We search 10 crystals that contain niobium for a minimum direct gap of 2.557 eV, within 0.070 eV, running rSCAN in GPAW for one candidate at a time. Structural relaxation was done beforehand, with PBEsol. The mean atomic masses of all candidates are available beforehand and listed here:

```
candidate          mean atomic mass (u)
LaNbO4 (P-4m2)                    49.30
TaNbO5 (I4mm)                     50.55
LiNbO3 (C2/m)                     29.57
NaLiNb2O6 (R3)                    31.17
CsNbF6 (R-3)                      42.48
LiNbO3 (R-3c)                     29.57
ScNbO4 (P-4m2)                    33.64
Sr2NbGaO6 (Fm-3m)                 43.39
LuNbO4 (P-4m2)                    55.31
YNbO4 (P-4m2)                     40.97
```

We choose candidates with one rule in mind: in earlier results for crystals that contain niobium, those with a higher mean atomic mass mostly had a smaller minimum direct gap.

We start with LiNbO3 (C2/m). Its minimum direct gap comes out as 4.131 eV.

That result is too high, so a crystal with a higher mean atomic mass comes next: YNbO4, whose mean atomic mass is 40.97 u. It gives 2.524 eV.

The result is close enough to 2.557 eV, so we have found the crystal we were after.